Finding the biaxial strain in the (0001) plane that gives Cs2ZrI3Br3 (R3m) a chosen minimum direct gap

This search concerns Cs2ZrI3Br3 (R3m). We want its minimum direct gap to come to 2.29 eV, within 0.01 eV, by choosing the biaxial strain in the (0001) plane. Each setting is calculated with TPSS in Quantum ESPRESSO. Before these calculations, all structures were relaxed with r2SCAN. Settings in between cannot be run. The allowed settings are 0, +1, +2 and +3 %.

The first run is at 0 %. It gives 2.17 eV. The first run used the setting at one end of the range, and its result was too low. Only settings on one side of it are left. The next run uses +1 %. It gives 2.21 eV. A straight line through the last two runs reaches the target at about +3.0 %. The nearest available setting is +3 %. It gives 2.29 eV. This result matches 2.29 eV within the tolerance. So the search is complete.